Out of 9 crystals of space group Cm, we want one whose maximum zone-centre phonon frequency without LO shift comes to 418.95 cm⁻¹, with a tolerance of 10.00 cm⁻¹. The maximum zone-centre phonon frequency without LO shift is computed with PET-OMAD-S in UPET 0.3.1, one candidate after another. The table below lists the volume per atom of each candidate, taken from earlier calculations.

| candidate | volume per atom (Å³) |
|---|---|
| SiGe9 | 22.455 |
| TiTa2Nb2C5 | 10.780 |
| Al8AsP7 | 21.314 |
| Al2In3SbP4 | 24.893 |
| Al4AsP3 | 21.032 |
| Y2Sc3AlN6 | 11.972 |
| Al7Sb4As3 | 26.267 |
| Zr2WMoN4 | 10.938 |
| In5AsP4 | 25.944 |

For crystals of space group Cm, earlier results suggest that the volume per atom and the maximum zone-centre phonon frequency without LO shift move in opposite directions: a larger volume per atom mostly means a lower maximum zone-centre phonon frequency without LO shift. The choice of candidate follows this rule. The first candidate is Al7Sb4As3, and its maximum zone-centre phonon frequency without LO shift comes out as 345.33 cm⁻¹. To bring the result up, we choose SiGe9, whose volume per atom of 22.455 Å³ is smaller. Its result is 374.90 cm⁻¹. The value is below the target, so we go to a smaller volume per atom. Al4AsP3, with 21.032 Å³, gives 428.01 cm⁻¹. That matches the target within the tolerance, and the search ends with this crystal.